Which of 8 crystals that contain cadmium has a minimum direct gap of 1.39 eV, within 0.06 eV? To find out, the minimum direct gap is calculated with HISS in the unnamed plane-wave code, one candidate at a time. Before these calculations, the crystal structures were relaxed with HSE06. The mean atomic masses of all candidates are known from the start:

```
candidate,structure,mean atomic mass (u)
Mg2CdHgTe4,P3m1,109.0
Mg2ZnCdSe4,I-42m,67.8
Cd2SeS,I-42d,84.0
Zn2Cd2SeS3,R3m,66.3
Cd2SiSnP4,I-4,61.9
Cd5S4O,I-4m2,70.6
CdSiN2,Pna2_1,42.1
Cd3Hg2SeS4,I-4m2,94.6
```

Within crystals that contain cadmium, earlier results link a higher mean atomic mass to a smaller minimum direct gap in most cases. That link steers the choice.

The first candidate is Zn2Cd2SeS3, with a minimum direct gap of 2.62 eV. The value is above the target, so the next choice is Cd3Hg2SeS4, with a higher mean atomic mass of 94.6 u, and it gives 1.38 eV. That is close enough to the target to end the search, after two runs, with this crystal.